Tuning the volume per atom of Zr2Nb4C3N3 (P3m1) by varying the biaxial strain in the (10-10) plane

For Zr2Nb4C3N3 (P3m1), find the biaxial strain in the (10-10) plane that gives a volume per atom of 11.52 Å³, within 0.03 Å³. Method SevenNet-0, program SevenNet. The settings are limited to -2.4, -1.2, 0, +1.2 and +2.4 %.

At +2.4 % the result is 11.92 Å³. Value too high. Because stretching a crystal usually gives it more volume, the search moves to +1.2 %. Result: 11.78 Å³.

By a linear estimate the target lies at about -1.0 %. Next run at -1.2 %, the nearest setting: 11.52 Å³. The target of 11.52 Å³ is met within tolerance, so the search stops here.

The runs described above are listed below in the order they were made.

```
strain (%)  volume per atom (Å³)
2.4                        11.92
1.2                        11.78
-1.2                       11.52
```